Maximum zone-centre phonon frequency without LO shift of ZrNiSn (half-Heusler) as a function of biaxial strain in the (001) plane

The objective is a maximum zone-centre phonon frequency without LO shift of 237.44 cm⁻¹ for ZrNiSn (half-Heusler), to within 1.00 cm⁻¹, by adjusting the biaxial strain in the (001) plane. Each run is a PBEsol calculation in VASP. Only the following settings can be evaluated: -2, -1, 0, +1 and +2 %.

The starting point is 0 %. The result there is 230.97 cm⁻¹. With the value too low and only one run available, the correct direction is unknown. A run at +2 % gives 221.69 cm⁻¹.

From a straight line through the previous two points, the target should be reached at roughly -1.4 %. The next run, at -1 %, gives 237.13 cm⁻¹. The result agrees with the target of 237.44 cm⁻¹ within the tolerance, so no further runs are needed.